Among 12 crystals of space group P-3m1 that contain nitrogen, we look for one with a density of 12.5 g/cm³, to within 0.3 g/cm³. Candidates are calculated one after another with PBEsol in SIESTA 5.4.2. For all candidates, the mean atomic mass is known in advance:

```
candidate,mean atomic mass (u)
WMoN2,76.95
TaMoN2,76.23
SrMg2N2,32.85
Ba2HN,72.42
Ti2InN3,42.10
Sc2InN3,41.13
Sc2ZrN3,37.19
TiWN2,64.93
Sc2TiN3,29.97
Sc2HfN3,51.74
TiMoN2,42.96
HfMoN2,75.61
```

Earlier results hold a useful trend for crystals of space group P-3m1 that contain nitrogen. Their densities mostly rise with their mean atomic masses, so a higher mean atomic mass points to a higher density, and this guides the choice. We start with Sc2InN3 and obtain 5.8 g/cm³. The value falls short of the target. A crystal with a higher mean atomic mass is next, TaMoN2 with 76.23 u, and it gives 12.4 g/cm³. This crystal is the one sought, and the search ends.